Dependence of the volume per atom of Pt2SiGe (Pmn2_1) on biaxial strain in the (010) plane

The question addressed is at which biaxial strain in the (010) plane the volume per atom of Pt2SiGe (Pmn2_1) comes to 16.338 Å³, within 0.020 Å³. It is answered with PBE calculations in VASP. Calculations can be carried out at -1.5, -0.75, 0, +0.75 and +1.5 % and at no other settings.

A first run is made at 0 % and gives 16.119 Å³.

The value obtained so far is too low. Since stretching a crystal usually gives it more volume, +0.75 % was run next, and 16.218 Å³ was obtained.

The last two runs, joined by a straight line, point to about +1.66 %. The nearest setting that can be used is +1.5 %, where 16.331 Å³ is found.

The search is concluded after three runs. The setting +1.5 % gives 16.331 Å³, which meets the target of 16.338 Å³.